The goal is to find the pressure at which the mean nearest-neighbour distance for MgZn2SnO4 (C2/m) comes to 2.1102 Å, within 0.0020 Å. I ran PBE+D3(BJ) calculations in SIESTA at several settings. For reference, the setup only allows runs at 0, 4, 8 and 12 GPa.

First run: 4 GPa, giving 2.1248 Å.

The current value is too high, and pressure usually brings the atoms closer together. That makes 12 GPa the sensible next step. It gave 2.0992 Å.

Going by a straight line through the previous two points, the target should be near 8.6 GPa. At 8 GPa, the nearest setting on offer, the result is 2.1104 Å.

That's within the tolerance, so the search is done.